Screening crystals of space group R3m for a target Fermi velocity

The aim is to find which of 13 crystals of space group R3m has a Fermi velocity of 3.118 ×10⁵ m/s, within 0.200 ×10⁵ m/s. The Fermi velocity is calculated for one candidate at a time with PBEsol in GPAW.

The candidates and their known mean atomic mass are as follows.

```
candidate  mean atomic mass (u)
TaVSiC                     68.0
InAgPI                     95.1
GaAuTeSe                  118.3
Co2NF                      37.7
ScNbCS                     45.5
MnAgBr2                    80.7
ZnSnBi2                   150.5
CoPtSeO                    87.2
WSiC2                      59.0
Nb2GaC                     66.9
KTiSe2                     61.2
TlAuP2                    115.8
AuAsPCl                    84.6
```

In earlier results for crystals of space group R3m, the mean atomic mass and the Fermi velocity mostly rise together: a higher mean atomic mass comes with a higher Fermi velocity. This is used to select candidates.

Co2NF is calculated first and gives 2.177 ×10⁵ m/s. The result is too low, so the next candidate has a higher mean atomic mass: WSiC2, at 59.0 u. It gives 3.444 ×10⁵ m/s. The result is too high, so the next candidate has a lower mean atomic mass: ScNbCS, at 45.5 u. It gives 3.235 ×10⁵ m/s. This crystal is the one that was looked for, and the search ends here.